Determination of the pressure yielding a specified density for TaNbC2 (P-6m2)

Calculations with optB88-vdW in CP2K 2026.2 were used to find the pressure at which TaNbC2 (P-6m2) attains a density of 11.6 g/cm³, within 0.1 g/cm³. Calculations can be performed only at the following settings: 0, 5, 10 and 20 GPa.

A first run was made at 0 GPa and gave 11.0 g/cm³. Because pressure raises the density, a value that is too low indicates on which side the next setting should lie. Accordingly, 5 GPa was tried, with a result of 11.1 g/cm³. The last step went in the right direction but not far enough, so the next run was made further on, at 10 GPa. It gave 11.3 g/cm³. A straight line through the last two runs reaches the target at about 17.5 GPa. The nearest available setting, 20 GPa, gave 11.6 g/cm³. As this falls within the tolerance, no further settings were examined.

The calculations described above are collected in the table that follows, in the order in which they were made.

```json
[
  {"pressure (GPa)": 0, "density (g/cm³)": 11.0},
  {"pressure (GPa)": 5, "density (g/cm³)": 11.1},
  {"pressure (GPa)": 10, "density (g/cm³)": 11.3},
  {"pressure (GPa)": 20, "density (g/cm³)": 11.6}
]
```